The question is this. At which biaxial strain in the (001) plane does the in-plane stress of ScAl2GaN4 (P-42m) reach −3.7 GPa, within 0.3 GPa? We answer it with calculations using PBEsol in VASP 6.6.1. Only a fixed set of settings can be run: -1.6, -0.8, +0.8 and +1.6 %.

We start at +1.6 %. The result is 2.9 GPa. Here the result is too high. Since more stretching needs more tensile stress, we can tell where to look rather than guess. The next run uses −0.8 %, and it yields −1.7 GPa. A straight line through the last two runs reaches the target at about −1.84 %. The nearest available setting is −1.6 %, which gives −3.5 GPa. This is within the tolerance of the target, so the search ends after three runs.